The aim of this search is to identify, among 9 cadmium-doped crystals, one whose change in volume per atom equals 1.0 % to within 0.1 %. Each candidate was calculated individually with the unnamed code at the PBEsol level.

The distance to the site's neighbours of each candidate, as known from earlier calculations, is listed in the table below.

| candidate | crystal structure | defect | mean distance to neighbours (Å) |
|---|---|---|---|
| ScAl | R-3m | Cd-doped, +4.5% biaxial strain in the (111) plane, cell of 32 atoms | 3.01 |
| NbAl3 | I4/mmm | Cd-doped, cell of 36 atoms | 2.85 |
| AlAs | NiAs type | Cd-doped, cell of 48 atoms | 2.74 |
| CuBC4N4 | P-43m | Cd-doped, cell of 40 atoms | 2.14 |
| GaInAs2 | R3m | Cd-doped, cell of 28 atoms | 2.62 |
| PdPtSi2 | P2_1/m | Cd-doped, −3% biaxial strain in the (010) plane, cell of 32 atoms | 2.70 |
| ZrZn2 | cubic Laves | Cd-doped, cell of 24 atoms | 2.64 |
| TiAg | P4/nmm | Cd-doped, cell of 32 atoms | 2.91 |
| MgGaInO4 | R3m | Cd-doped, cell of 28 atoms | 2.26 |

The choice of the next candidate draws on earlier results for cadmium-doped crystals, in which a larger distance to the site's neighbours was mostly accompanied by a smaller change in volume per atom. For Cd-doped ScAl, taken first, the result is 0.2 %. The value lies below the target. The next candidate, Cd-doped NbAl3, has a smaller distance to the site's neighbours of 2.85 Å and yields 0.9 %. This crystal is therefore the one sought, and the search ends here.